### Sb2Te3 (single layer): setting the band gap by biaxial strain in its plane

Using GPAW 26.7.0 with PBE, runs for Sb2Te3 (single layer) at different values of biaxial strain in its plane are made until the band gap comes within 0.01 eV of 0.59 eV. Available settings for the runs: -2, -1, 0, +1 and +2 %, and no others.

At 0 %, the first calculation returns 0.68 eV. Above target so far. To find out which way to go, the next run is at -2 % and gives 0.79 eV. Fitting a straight line to the last pair of runs points to about +1.6 %. At +2 %, the nearest setting on offer, the result is 0.50 eV. A straight line through the last two runs reaches the target near +0.8 %. The nearest available setting is +1 %, which gives 0.59 eV. Close enough to 0.59 eV. Done after four runs.